The search covers 15 films with (100) faces that contain oxygen and stops at one whose ionisation energy is 3.009 eV, within 0.200 eV. Calculations use PBE in VASP 6.6.1, one candidate per run. The table below collects the mean nearest-neighbour distance of all candidates, as obtained in earlier calculations.

```
candidate       crystal structure                     film  mean nearest-neighbour distance (Å)
Sr2HfTiO6(100)               I4/m                   11.3 Å                                2.057
Li2SO4(100)                P2_1/c                    8.1 Å                                1.614
Na2Ag2TeO(100)               Cmm2                   12.2 Å                                2.226
Al3GaO6(100)                    –  12 Å, Ga at the surface                                1.810
LaCuTeO(100)               P4/nmm                    6.3 Å                                2.427
Zr2SiSnO8(100)              I-4m2                   10.2 Å                                1.857
ZrSiO4(100)                 I-4m2                    3.8 Å                                1.775
LiNO2(100)                   Imm2                    9.9 Å                                1.447
CsNa2BO3(100)                Pmmn                    5.9 Å                                1.847
MgZnO2(100)                Pmn2_1                    8.3 Å                                1.943
SnSiO4(100)               P-42_1m                    9.1 Å                                1.767
Nb2O5(100)                   C2/m                   19.5 Å                                1.865
ZrTiO4(100)                  C2/m                   10.4 Å                                1.945
ZrO2(100)                P4_2/nmc                    5.4 Å                                2.066
WO3(100)                   P4/ncc                   10.7 Å                                1.801
```

In films with (100) faces that contain oxygen, the ionisation energy is mostly lower when the mean nearest-neighbour distance is larger, as earlier results show. The search uses this trend to pick candidates.

First calculated is Zr2SiSnO8(100). Its ionisation energy comes out as 6.853 eV.

To lower the result, the search moves to a larger mean nearest-neighbour distance, choosing LaCuTeO(100) (2.427 Å). Its result is 3.049 eV.

The value meets the target 3.009 eV within the tolerance, so this crystal is the result of the search.